Searching crystals that contain tungsten for a given maximum zone-centre phonon frequency without LO shift

The search covers 13 crystals that contain tungsten. For each candidate, UPET 0.3.1 calculates the maximum zone-centre phonon frequency without LO shift with PET-OMAD-S. The target is 320.43 cm⁻¹, with a tolerance of 30.00 cm⁻¹.

The search uses the known mean atomic mass of each candidate, given below.

| candidate | mean atomic mass (u) |
|---|---|
| HfTiWN3 (P3m1) | 75 |
| WMoO4 (Cmmm) | 57 |
| Ti2NbW3C6 (C2/m) | 68 |
| W3MoO12 (R-3) | 52 |
| TaWMo2 (Heusler) | 139 |
| AlNi2W (Heusler) | 82 |
| TiWAsP (Imm2) | 84 |
| WMoO6 (Cmmm) | 47 |
| WP2 (Cmc2_1) | 82 |
| W2MoSi5Ge (Cm) | 75 |
| WSe3 (P2_1/c) | 105 |
| AlWMo2 (P4_2/mmc) | 101 |
| WSiC2 (Pm) | 59 |

In earlier results for crystals that contain tungsten, the mean atomic mass and the maximum zone-centre phonon frequency without LO shift mostly move in opposite directions. Candidates with a higher mean atomic mass are therefore expected to have a lower maximum zone-centre phonon frequency without LO shift. This guides the choice. HfTiWN3 is calculated first. It gives 581.00 cm⁻¹. The result lies above the target. The search moves to a higher mean atomic mass. The next candidate is AlWMo2, with 101 u. It yields 349.79 cm⁻¹. The sought crystal has been found. No further candidates are checked.